## HfTaSe4 (single layer): the biaxial strain in its plane at which a target film height is reached

Sought is the biaxial strain in its plane at which HfTaSe4 (single layer) has a film height of 3.32 Å (within 0.01 Å). Calculations with PET-OMat-S in UPET are used for this. The runs are restricted to -2, -1, 0, +1 and +2 %.

A first run at −1 % gives 3.30 Å. The result is too low, and the direction cannot be told from a single run. At +1 %, 3.23 Å is then found. The linear estimate from the last two runs is about −1.6 %. At −2 %, the closest setting available, 3.33 Å is obtained. With this, the target of 3.32 Å is met within the tolerance, and the search is ended.